### Choosing the biaxial strain in the (0001) plane that gives AlGa2As3 (P3m1) its target volume per atom

Task: determine the biaxial strain in the (0001) plane for which the volume per atom of AlGa2As3 (P3m1) equals 22.8 Å³ to within 0.1 Å³, using PET-OMAD-S+D3(BJ) calculations in UPET. The runs are restricted to 0, +0.8, +1.6 and +2.4 %, and no other settings are available.

At 0 % the result is 22.1 Å³. At present the value is too low. It is known that stretching a crystal usually gives it more volume, so the search moves to +1.6 %. This gives 22.6 Å³. Linearly, the target would lie at about +2.24 %. The closest setting available is +2.4 %. It gives 22.9 Å³. This falls within the tolerance, which ends the search.